Using PBEsol in VASP 6.6.1, we go through 13 crystals of space group R3m that contain phosphorus one by one, looking for a c-axis lattice thermal conductivity at 300 K of 25.72 W/(m K) within 1.00 W/(m K).

Below is the transverse speed of sound of each candidate, as found in earlier calculations.

```
candidate,transverse speed of sound (km/s)
Al5As3P2,3.6
Al4As3P,3.5
Al3Ga2As3P2,3.4
AlGa4P5,3.7
AlGa2In2P5,3.2
Al4Sb3P,2.8
Al2GaIn2P5,3.3
AlBP2,5.2
Al4AsP3,4.0
In5As3P2,2.3
Al3B2As3P2,3.9
GaAlP2,3.9
AlTlAsP,2.4
```

For crystals of space group R3m that contain phosphorus, earlier calculations suggest that the transverse speed of sound and the c-axis lattice thermal conductivity at 300 K tend to rise together: a higher transverse speed of sound mostly means a higher c-axis lattice thermal conductivity at 300 K. That guides which candidate to try.

To start, we calculate Al3Ga2As3P2 and get 20.00 W/(m K). That is too low, so a crystal with a higher transverse speed of sound is next: AlGa4P5, whose transverse speed of sound is 3.7 km/s. It gives 38.97 W/(m K). Following a straight line through the two latest results, we aim for a transverse speed of sound of about 3.5 km/s. That points to Al4As3P (3.5 km/s), which gives 34.93 W/(m K). We are closing this search with no hit. Judging by the results so far and the rule we searched by, the transverse speed of sound of the wanted crystal should lie between 3.4 km/s and 3.5 km/s. None of the untried candidates has a transverse speed of sound in that interval. The closest was Al3Ga2As3P2, with 20.00 W/(m K).